The task in this entry is to find, among 12 crystals of three elements, one whose Young's modulus is 71 GPa within 8 GPa. Each candidate is calculated separately with SevenNet-l3i5 in SevenNet.

Earlier calculations give the following values of mean nearest-neighbour distance for the candidates.

| candidate | mean nearest-neighbour distance (Å) |
|---|---|
| LaHo3N4 (Pm-3m) | 2.4998 |
| FeCoNi (Pmm2) | 2.4336 |
| Al4CuRu (R-3m) | 2.5251 |
| Co3Ni3Pt2 (P4mm) | 2.5456 |
| V6NiGe (Pm-3) | 2.4074 |
| Al5CuIr (Cm) | 2.5845 |
| Fe3OsB8 (Amm2) | 1.8676 |
| Li5Br4Cl (I4/mmm) | 2.6477 |
| HfRuSi (half-Heusler) | 2.6095 |
| Zr4HfO10 (I4/m) | 2.2135 |
| CaMgGe (half-Heusler) | 2.9442 |
| NaCuO2 (C2/m) | 1.9918 |

The choice is guided by a trend seen earlier for crystals of three elements. Where the mean nearest-neighbour distance is larger, the Young's modulus is mostly lower. LaHo3N4 comes first and gives 226 GPa. That is too high, so I turn to a crystal with a larger mean nearest-neighbour distance: CaMgGe, whose mean nearest-neighbour distance is 2.9442 Å. It gives 68 GPa. That meets the target: CaMgGe gives 68 GPa, after two runs in all.